Target formation energy: -0.5617 eV/atom, within 0.0900 eV/atom. Candidates: 8 crystals that contain lead. Calculated one by one, PBE, VASP.

Mean atomic mass is already known for every candidate. Listed below.

\begin{tabular}{lrr}
\hline
candidate & structure & mean atomic mass (u) \\
\hline
SnPb4SeS4 & R3m & 115 \\
BaPbCl2F2 & R-3m & 76 \\
SnPb4TeSeS3 & Imm2 & 125 \\
GePb2 & P-3m1 & 162 \\
Ba3Ti2PbO9 & Amm2 & 57 \\
RbPbBr3 & cubic perovskite & 106 \\
RhPb & NiAs type & 155 \\
Pt2Pb3SeS4 & Cm & 122 \\
\hline
\end{tabular}

Earlier results on crystals that contain lead: mean atomic mass and formation energy mostly rise together. A higher mean atomic mass usually means a higher formation energy. This guides which candidate to try.

RhPb first. Result: -0.0471 eV/atom. The value is too high. With a lower mean atomic mass of 125 u, SnPb4TeSeS3 is next and gives -0.4634 eV/atom. Linear estimate: mean atomic mass near 118 u. Nearest remaining candidate is SnPb4SeS4, at 115 u. Got -0.5166 eV/atom. This is the crystal we were looking for. The search ends.